# Search among crystals of space group P-4m2 that contain platinum for a crystal with a prescribed formation energy

Among 13 crystals of space group P-4m2 that contain platinum, we searched for one with a formation energy of -0.46 eV/atom, within 0.03 eV/atom, calculating one candidate at a time with VASP at the PBE level. Table entries below give the volume per atom of each candidate as known from earlier calculations.

```
candidate   volume per atom (Å³)
FeCoNi3Pt3                12.994
Mn2Co3Pt3                 13.283
DyLuPt2Bi2                25.351
NiPt2IrGe2                14.943
FeNi3CuPt3                13.070
MnFeNi3Pt3                13.269
MnFeNi4Pt2                12.633
FeNi3PdPt3                13.493
Pt2PbTeS2                 25.106
SrPdPt                    20.573
Fe2Co3Pt3                 13.130
FeNi3Pd3Pt                13.455
Mn3Fe3Pt2                 13.673
```

The choice among the candidates is guided by earlier results for crystals of space group P-4m2 that contain platinum, in which a larger volume per atom mostly came with a lower formation energy.

Calculated first, Fe2Co3Pt3 has a formation energy of -0.13 eV/atom. With the result above the target, we turned to SrPdPt, whose volume per atom of 20.573 Å³ is larger, and found -0.74 eV/atom. Since the result falls short of the target, we moved to a smaller volume per atom and calculated NiPt2IrGe2 (14.943 Å³), obtaining -0.29 eV/atom. The search therefore concludes without finding a suitable crystal. According to the guiding rule and the values obtained so far, the volume per atom of the wanted crystal should lie between 14.943 Å³ and 20.573 Å³, but every untried candidate lies outside this window. The nearest value, -0.29 eV/atom, was found for NiPt2IrGe2.